At which biaxial strain in the (0001) plane does the mean nearest-neighbour distance of SrPtSb (P-6m2) reach 2.9467 Å, within 0.0020 Å? Calculations with PET-OMat-S in UPET 0.3.1 answer this. Runs are possible only at -0.75, 0, +0.75 and +1.5 %.

With 0 % as the starting point, the value is 2.9196 Å. So far the result is too low. Because stretching a crystal usually moves its atoms apart, the search turns to +1.5 %. The run there gives 2.9468 Å. This falls within the tolerance, so the search for 2.9467 Å ends with two runs.